For Si2N2O (Cmc2_1), the task is to tune the share of Si replaced by Ge until the volume per atom is 12.22 Å³ to within 0.10 Å³. The calculations were done with PBE in CP2K. We can only run at 0, 25, 75 and 100 %, which means the closest match among those is the best we can report.

First run: 25 %, giving 12.64 Å³. That's too high, and from one run there's no telling which way to go, so the second run is at 100 %. It gives 14.36 Å³. A straight line through the last two runs hits the target at about 7 %. The nearest setting available is 0 %, which gives 12.16 Å³. That sits within the tolerance of the target, so no further runs are needed. Total: three runs.